Our goal was a maximum zone-centre phonon frequency without LO shift of 362.8 cm⁻¹, within 0.4 cm⁻¹, for Cd2SeS (P-4m2). The question was which biaxial strain in the (001) plane gave this, and we found out by calculation with Stillinger-Weber in LAMMPS. We restricted ourselves to -3, -1.5, 0, +1.5 and +3 %, because no calculations could be carried out at any other setting.

The first run, at 0 %, gave 368.1 cm⁻¹. The value was above the target, but a single run did not show the direction to move in. We tried +1.5 % next and got 365.7 cm⁻¹. We drew a straight line through the last two results. It crossed the target at about +3.3 %, so we ran the nearest available setting, +3 %, and got 362.7 cm⁻¹. This was within the tolerance, so the search stopped here.